Setting the strain normal to the plane of ScAlO3 (C2/m) through control of biaxial strain in the (001) plane

For ScAlO3 (C2/m), the biaxial strain in the (001) plane is sought at which the strain normal to the plane comes to -0.38 %, with a tolerance of 0.09 %. Each run uses rigid-ion Morse as implemented in LAMMPS. The available runs are restricted to the settings -1.5, -0.75, +0.75 and +1.5 %.

The initial run is made at -0.75 % and gives 0.44 %. As the current value is too high and a crystal that is stretched in a plane usually gets thinner across it, the search moves to +1.5 %. The result there is -0.89 %. A linear estimate from the last two runs places the target near +0.64 %. The closest setting available, +0.75 %, yields -0.44 %. With this result the target of -0.38 % is met within the tolerance, and the search ends.

A record of all runs, in the sequence performed, is given in the table below.

| strain (%) | normal strain (%) |
|---|---|
| -0.75 | 0.44 |
| 1.5 | -0.89 |
| 0.75 | -0.44 |